Target: a work function of 5.31 eV ± 0.02 eV for IrMoO5 (Amm2). Setting varied: thickness of a film with (010) faces. Method: revPBE in SIESTA 5.4.2. Crystal structures were taken from earlier PBE relaxations. Runs are available only at 3.9, 5.9, 7.9 and 9.8 Å.

The first run, at 9.8 Å, gives 5.05 eV. The first result, obtained at the outermost setting, is under the target. All remaining settings therefore lie in one direction, and the next run, with 7.9 Å, gives 5.06 eV. Moving on in the same direction to 3.9 Å gives 5.50 eV. Since the runs at 3.9 Å and 7.9 Å bracket the target, 5.9 Å is tried next and gives 5.31 eV. This meets the target of 5.31 eV within the allowed deviation. No further runs are needed.